Among 14 crystals that contain fluorine, I looked for one with a density of 8.47 g/cm³, within 0.30 g/cm³, calculating the density with PBE in VASP 6.6.1 for one candidate at a time.

For all candidates the mean atomic mass was already available, as follows:

<table>
<tr><th>candidate</th><th>structure</th><th>mean atomic mass (u)</th></tr>
<tr><td>BiF2</td><td>I4/mmm</td><td>82.3</td></tr>
<tr><td>TeF</td><td>Fd-3m</td><td>73.3</td></tr>
<tr><td>BaLiMnF</td><td>P4/nmm</td><td>54.6</td></tr>
<tr><td>BF</td><td>P6/mmm</td><td>14.9</td></tr>
<tr><td>Pb3F2</td><td>P-3m1</td><td>131.9</td></tr>
<tr><td>Sc2H3F3</td><td>P-4m2</td><td>18.7</td></tr>
<tr><td>Ag3F</td><td>Fm-3m</td><td>85.7</td></tr>
<tr><td>ScTa3F</td><td>P-6m2</td><td>121.4</td></tr>
<tr><td>TiBrF3</td><td>I4/mcm</td><td>37.0</td></tr>
<tr><td>YF</td><td>R-3m</td><td>54.0</td></tr>
<tr><td>MgBe2F4</td><td>Cmme</td><td>16.9</td></tr>
<tr><td>HfBF</td><td>P4/nmm</td><td>69.4</td></tr>
<tr><td>NaF</td><td>rock salt</td><td>21.0</td></tr>
<tr><td>Al3Si2F</td><td>R-3m</td><td>26.0</td></tr>
</table>

For crystals that contain fluorine, earlier results indicate that the density is mostly higher where the mean atomic mass is higher. The choice of candidates followed this. For BiF2, the first candidate, the result was 8.15 g/cm³. As the value was too low, I moved to Ag3F, whose mean atomic mass of 85.7 u is higher. It gave 8.62 g/cm³. That result identifies the crystal I was looking for, and no further candidates were examined.